# Target strain normal to the plane for SiSn (C2/c) and the biaxial strain in the (001) plane that gets there

This search looks for the biaxial strain in the (001) plane giving SiSn (C2/c) a strain normal to the plane of 0.63 %, with a tolerance of 0.10 %. Each run is a GFN1-xTB calculation in tblite 0.8.0. Worth bearing in mind that runs are limited to -1, -0.5, +0.5 and +1 %.

Starting at −1 %, the result is 1.25 %. Current result too high. Physically, a crystal that is stretched in a plane usually gets thinner across it. That points towards −0.5 %, which returns 0.63 %. Inside the tolerance, so no further runs are needed. Two runs in all.